# Determination of the biaxial strain in the (100) plane at which HfTa2Nb3C6 (Cm) attains a specified in-plane stress

Calculations with PET-MAD-S 1.6, carried out in UPET, were used to determine the biaxial strain in the (100) plane at which the in-plane stress of HfTa2Nb3C6 (Cm) equals 12.7 GPa within 1.0 GPa. Results exist for the settings -3, -1.5, +1.5 and +3 % only. Intermediate settings were not computed.

Starting at -3 %, the value obtained is -13.4 GPa.

As more stretching needs more tensile stress, and the value obtained so far was too low, the search continued with -1.5 %. The result was -6.2 GPa.

A linear estimate from the last two results places the target near +2.4 %. The closest setting, +3 %, gives 13.2 GPa.

The result is close enough to 12.7 GPa, so no further runs are needed. The search took three runs.